We search for the strain along [100] under uniaxial stress at which the uniaxial stress of In5As2P3 (I-4m2) reaches 0.688 GPa within 0.080 GPa, using PBE calculations in CP2K. The available settings are limited to -1, -0.5, +0.5 and +1 %.

The first run, at +0.5 %, gives 0.366 GPa. The current value is too low. Since more stretching needs more tensile stress, the next run uses +1 % and gives 0.735 GPa.

The result meets the target of 0.688 GPa within the tolerance, so the search stops after two runs. An interpolation between the runs places exactly 0.688 GPa at about +0.936 %.